Setting the density of Ti2AlNi2Sb (R3m) by adjusting the biaxial strain in the (0001) plane

The aim is to find the biaxial strain in the (0001) plane giving Ti2AlNi2Sb (R3m) a density of 5.986 g/cm³, accurate to 0.010 g/cm³. Each run is a PET-OMat-S calculation in UPET 0.3.1. The set of possible runs is fixed: -1.6, -0.8, 0, +0.8 and +1.6 %.

The search begins with a run at 0 %, giving 6.054 g/cm³. The current value is too high. It is known that stretching a crystal usually lowers its density, so +1.6 % is the sensible next step. The run at +1.6 % gives 5.924 g/cm³.

A linear estimate from the last two runs gives about +0.84 %. The nearest setting we can use is +0.8 %, and it yields 5.990 g/cm³. That is close enough to the target of 5.986 g/cm³, and the search stops after three runs.

Here is the full list of runs from this section, in the order they were run.

```
strain (%)  density (g/cm³)
0                     6.054
1.6                   5.924
0.8                   5.990
```